**A search over thickness of a hydrogen-capped film with (001) faces for a target band gap of Si (diamond)**

We determine the thickness of a hydrogen-capped film with (001) faces for which the band gap of Si (diamond) equals 0.868 eV within 0.060 eV, and we do so by running LDA calculations in VASP 6.6.1. For the geometry, we rely on a prior relaxation with PBEsol. Only the settings 4.1, 9.5, 14.9 and 20.4 Å are open to us for calculations.

We begin with a run at 4.1 Å, which gives 2.052 eV.

I start at one end of the range, and the result is too high. This leaves settings on one side only. With 9.5 Å, the value becomes 1.173 eV.

The direction is right but the step is too small. At 14.9 Å, further along, the result is 0.855 eV.

This lies within the tolerance of the target, so the search ends after three runs.

To keep track of the steps, the table below sets out every run in the order in which it happens.

```
thickness (Å)  band gap (eV)
4.1                    2.052
9.5                    1.173
14.9                   0.855
```